Which of the crystals of two elements reaches the wanted density?

Among 10 crystals of two elements, we look for a density of 4.0 g/cm³, within 0.3 g/cm³. One candidate at a time, PBE calculations in the unnamed code give the density.

We start from the mean atomic mass, already known for all candidates:

| candidate | mean atomic mass (u) |
|---|---|
| Sb3S (P6_3/mmc) | 99.34 |
| Ga2S (antifluorite) | 57.17 |
| Al2H (P-1) | 18.32 |
| AuSi2 (I4_1/amd) | 84.38 |
| TaV (CsCl type) | 115.95 |
| Ag2Ru (antifluorite) | 105.60 |
| ZnBi3 (Cu3Au type) | 173.08 |
| Zr4Al (Pm-3m) | 78.38 |
| Cs2Cd (P6_3/mmc) | 126.08 |
| CaCu3 (Cu3Au type) | 57.68 |

Earlier results for crystals of two elements show that those with a higher mean atomic mass mostly have a higher density. We use this to guide the choice.

1. Our first calculation, for AuSi2, yields 5.7 g/cm³.
2. This is too high, so we move to a crystal with a lower mean atomic mass: CaCu3, with 57.68 u. It gives 5.7 g/cm³.
3. Too high, so we pick Al2H, with a lower mean atomic mass of 18.32 u, and get 2.1 g/cm³.
4. Fitting a straight line to the last two results gives about 39.09 u for the mean atomic mass. The closest candidate left is Ga2S (57.17 u), which yields 3.8 g/cm³.

This crystal meets the target of 4.0 g/cm³, so the search ends after four runs.